# Screening sheets that contain tellurium for a given effective electron mass

I went looking among 15 sheets that contain tellurium for one with an effective electron mass of 1.059 mₑ (tolerance 0.020 mₑ), running VASP with r2SCAN+D3(BJ) on one candidate after another. I already had the band gap of every candidate from previous calculations, listed below.

| candidate | form | band gap (eV) |
|---|---|---|
| BiTeI | 4 layers | 0.579 |
| TiGeTe6 | 2 layers | 0.511 |
| Bi3SbTe6 | 3 layers | 0.680 |
| CdMoTeO6 | single layer | 3.597 |
| HgPbTe2 | 2 layers | 0.261 |
| Mo2TeSe2S | single layer | 1.456 |
| Bi2Te3 | 3 layers | 0.813 |
| W3MoTeS7 | single layer | 1.768 |
| Sb6Te4Se4S | single layer | 0.873 |
| BiSb3Te4Se2 | 2 layers | 0.630 |
| Sb4Te5Se | single layer | 0.760 |
| GaTeCl | 2 layers | 2.620 |
| W2TeS3 | single layer | 1.694 |
| MoTeS | single layer | 1.125 |
| W2TeSe3 | single layer | 1.545 |

Among sheets that contain tellurium, a larger band gap has mostly gone with a larger effective electron mass in earlier results. I let that steer which candidate to try.

I started with W3MoTeS7, whose effective electron mass came out at 0.380 mₑ. As the last result was too low, the search moved to a larger band gap and took CdMoTeO6 (3.597 eV), giving 1.064 mₑ. That makes this the crystal I was after, matching 1.059 mₑ closely enough.